This search uses SCAN in GPAW 26.7.0 to calculate the density of 13 crystals of two elements, one at a time, until one comes to 5.5 g/cm³ within 0.5 g/cm³.

The table below gives the known mean atomic mass of each candidate.

\begin{tabular}{lrr}
\hline
candidate & structure & mean atomic mass (u) \\
\hline
SrAu5 & P6/mmm & 178.75 \\
NaLi3 & Fm-3m & 10.95 \\
AlP & zinc blende & 28.98 \\
CO2 & P4\_12\_12 & 14.67 \\
SnO2 & P4\_2/mnm & 50.24 \\
MgTe & wurtzite & 75.95 \\
InSb & zinc blende & 118.29 \\
IrRu & WC type & 146.64 \\
TaSe4 & P4/mcc & 99.37 \\
TaC & zinc blende & 96.48 \\
ScAs & rock salt & 59.94 \\
Al3Rh & Cu3Au type & 45.96 \\
YB6 & Pm-3m & 21.97 \\
\hline
\end{tabular}

Earlier results for crystals of two elements show that those with a higher mean atomic mass mostly have a higher density, which helps guide the choice.

We start with YB6. Its density comes out at 3.8 g/cm³.

That is too low, so a crystal with a higher mean atomic mass is next: Al3Rh, whose mean atomic mass is 45.96 u. It gives 5.4 g/cm³.

This crystal fits the target, and the search ends here.